The target is a phonon-limited electron mobility at 300 K of 775.07 cm²/(V s) for AlN (wurtzite), with a tolerance of 10.00 cm²/(V s). The biaxial strain in the (11-20) plane is varied, and each setting is calculated with r2SCAN in VASP. Mobilities combine HSE06 bands (VASP) with GGA electron–phonon couplings (Quantum ESPRESSO). Only the values -2.4, -1.6, -0.8 and 0 % can be sampled in the calculations.

The starting point is 0 %. It gives 841.56 cm²/(V s). Run one used the outermost setting, and the value came out too high. The remaining settings are all on one side. The search moved to -0.8 %. This run gave 775.02 cm²/(V s). This value is close enough to the target. The search is complete after two runs. Between the runs, an interpolation puts the exact value of 775.07 cm²/(V s) at about -0.799 %.